Among 14 films with (11-20) faces that contain sulfur, an ionisation energy of 4.91 eV (tolerance 0.06 eV) is sought. Each candidate is calculated in turn with PBEsol using GPAW.

Earlier calculations give the band gap of each candidate:

<table>
<tr><th>candidate</th><th>crystal structure</th><th>film</th><th>band gap (eV)</th></tr>
<tr><td>Zn4SeS3(11-20)</td><td>P3m1</td><td>9.6 Å</td><td>2.3</td></tr>
<tr><td>MgZn3S4(11-20)</td><td>P3m1</td><td>9.6 Å</td><td>2.7</td></tr>
<tr><td>Cd2HgTeS2(11-20)</td><td>P3m1</td><td>6.4 Å</td><td>1.4</td></tr>
<tr><td>ScCuS2(11-20)</td><td>P3m1</td><td>9.3 Å</td><td>1.0</td></tr>
<tr><td>SnPbSeS(11-20)</td><td>R3m</td><td>12.6 Å</td><td>1.1</td></tr>
<tr><td>Zn2SeS(11-20)</td><td>P3m1</td><td>7.8 Å</td><td>2.4</td></tr>
<tr><td>MgCdSeS(11-20)</td><td>P3m1</td><td>4.2 Å</td><td>2.8</td></tr>
<tr><td>ZnHgS2(11-20)</td><td>–</td><td>8 Å, S at the surface</td><td>1.4</td></tr>
<tr><td>CdS(11-20)</td><td>wurtzite</td><td>12.4 Å</td><td>1.6</td></tr>
<tr><td>Mg3HgTe3S(11-20)</td><td>P3m1</td><td>11.1 Å</td><td>1.5</td></tr>
<tr><td>PtTeS(11-20)</td><td>P3m1</td><td>3.8 Å</td><td>0.6</td></tr>
<tr><td>CdHgSeS(11-20)</td><td>–</td><td>8 Å, Se at the surface</td><td>1.3</td></tr>
<tr><td>In2CS(11-20)</td><td>P3m1</td><td>7.6 Å</td><td>0.5</td></tr>
<tr><td>Cd3TeSeS(11-20)</td><td>P3m1</td><td>4.3 Å</td><td>2.0</td></tr>
</table>

In earlier results for films with (11-20) faces that contain sulfur, the ionisation energy is mostly higher when the band gap is larger. This is used to choose the next candidate.

1. The search starts with Zn2SeS(11-20), which gives 6.02 eV.
2. The value is above the target, so ScCuS2(11-20) comes next. Its band gap, 1.0 eV, is smaller, and its result is 4.91 eV.

This crystal meets the criterion, so no further candidates are checked.